**Target volume per atom of SrHfFe2O6 (R3): scan over biaxial strain in the (0001) plane**

The question was at which biaxial strain in the (0001) plane the volume per atom of SrHfFe2O6 (R3) would come to 12.55 Å³, with a tolerance of 0.02 Å³. Calculations with PBE in VASP 6.6.1 were used to answer it. Calculations were possible only at 0, +1, +2 and +3 %, so the search was restricted to these settings.

A first run was made at 0 %. It gave 12.09 Å³. So far the value had been too low. It is established that stretching a crystal usually gives it more volume, so +2 % was chosen for the next run, and it gave 12.39 Å³.

The last two runs, joined by a straight line, pointed to about +3.1 %. The next run was therefore made at +3 %, the nearest available setting, and gave 12.55 Å³. With this result inside the tolerance, the search was complete after three runs.

Each run described above appears in the table that follows, in the order in which it was carried out.

| strain (%) | volume per atom (Å³) |
|---|---|
| 0 | 12.09 |
| 2 | 12.39 |
| 3 | 12.55 |